This section looks for a formation energy of -0.528 eV/atom, to within 0.080 eV/atom, among 14 crystals of space group C2 that contain germanium. The formation energy of each candidate is computed separately with PBE in the unnamed plane-wave code. Each candidate's mean atomic mass is known beforehand and is given here.

```
candidate      mean atomic mass (u)
HfSi4Ge2SnO16                  33.8
Ti2Si3Ge                       42.1
Si4GeC3O16                     19.9
Si4Ge3CO16                     24.9
Zn2Ge2As3P                     66.5
Ge4Se7S                        72.9
Ti3TaSi6Ge2                    53.2
Si2GeSnO8                      31.3
Zn2Ge2AsP3                     55.5
Ge3SnF8                        40.7
ScInGe2O7                      37.9
Zr2GeO6                        39.0
TiTa3Si6Ge2                    75.4
GeSn3F8                        48.4
```

Earlier results for crystals of space group C2 that contain germanium show that those with a higher mean atomic mass mostly have a higher formation energy. This trend guides the choice of candidates.

Starting with Zn2Ge2As3P, the result is -0.178 eV/atom. This is too high, so a crystal with a lower mean atomic mass is next: Zn2Ge2AsP3, with a mean atomic mass of 55.5 u. It gives -0.212 eV/atom. The result exceeds the target. The next candidate therefore has a lower mean atomic mass: GeSn3F8 (48.4 u), which gives -2.225 eV/atom. Joining the last two results by a straight line gives about 54.4 u as the mean atomic mass for the target. Ti3TaSi6Ge2, with 53.2 u, is nearest among those left and gives -0.483 eV/atom. This crystal satisfies the tolerance and is the one looked for, and the search concludes after four runs.